**Picking a crystal by its formation energy from crystals of three elements**

I look among 15 crystals of three elements for one with a formation energy of -0.495 eV/atom, within 0.080 eV/atom. Each candidate is calculated separately with PBEsol in the unnamed plane-wave code.

Before starting, I list the mean nearest-neighbour distance of the candidates, which earlier calculations have already provided.

| candidate | structure | mean nearest-neighbour distance (Å) |
|---|---|---|
| ZrTi2Co2 | I4/mmm | 2.459 |
| TaNbS5 | P2/m | 2.368 |
| HfMnN2 | P3m1 | 1.917 |
| NbAsS4 | I-4 | 2.301 |
| Na3CrBr6 | P-31c | 2.627 |
| Ta3WO8 | C2/m | 1.998 |
| MnCdBi2 | P4/nmm | 2.973 |
| Fe2SeO6 | P4_2/mnm | 1.868 |
| ZnGeO2 | P3m1 | 1.985 |
| TiWSi | P3m1 | 2.565 |
| LiTaS3 | R3c | 2.385 |
| ScHf3N4 | Pm-3m | 2.244 |
| Ti2TaGe6 | C222 | 2.645 |
| YCoNi | Imma | 2.609 |
| Al3BiAs2 | I-4m2 | 2.523 |

I choose the candidates using a trend from earlier results: among crystals of three elements, the formation energy is mostly higher where the mean nearest-neighbour distance is larger.

For ZnGeO2, the first candidate, I get a formation energy of -1.063 eV/atom.

The result is below the target. I therefore choose ScHf3N4, with a larger mean nearest-neighbour distance of 2.244 Å, and get -1.978 eV/atom.

The result for ScHf3N4 moved away from the target, against the rule of thumb, so mean nearest-neighbour distance is not all that counts. I continue the search. Since the value is too low, I move to MnCdBi2, whose mean nearest-neighbour distance is larger at 2.973 Å. The result is 0.275 eV/atom.

From a linear estimate through the last two results, I expect the target near a mean nearest-neighbour distance of 2.724 Å. The closest remaining candidate is Ti2TaGe6, at 2.645 Å. It yields -0.466 eV/atom.

Ti2TaGe6 meets the target with -0.466 eV/atom, after four runs.